The aim is the strain along [001] under uniaxial stress at which the volume per atom of VInCd2O6 (C2/m) comes to 12.19 Å³, within 0.01 Å³. The runs use MACE-MPA-0 in MACE. Only the settings -2, -1, 0, +1 and +2 % can be computed.

A first calculation at 0 % returns 12.16 Å³. It is known that stretching a crystal usually gives it more volume. The value so far is too low, so the search continues with +2 %, which yields 12.23 Å³. A straight line through the two latest results meets the target near +0.9 %, so the next run uses +1 % and gives 12.19 Å³. That result meets the target of 12.19 Å³ within the tolerance. The search stops after three runs.

The runs, in the order performed, are as follows.

```
strain (%)  volume per atom (Å³)
0                          12.16
2                          12.23
1                          12.19
```